At what biaxial strain in the (001) plane does the mean nearest-neighbour distance of Ni3PdSi4 (Pm) reach 2.294 Å, to within 0.001 Å? In this example we answer that question with PBEsol calculations in Quantum ESPRESSO 7.5. Runs are possible at -0.75, 0, +0.75 and +1.5 %, and at no other settings in between or beyond these.

We begin at 0 %, which gives 2.298 Å.

So far the value is too high. Since stretching a crystal usually moves its atoms apart, the next setting to try is −0.75 %, which gives 2.294 Å.

This lies within the tolerance, so the search is finished after two runs.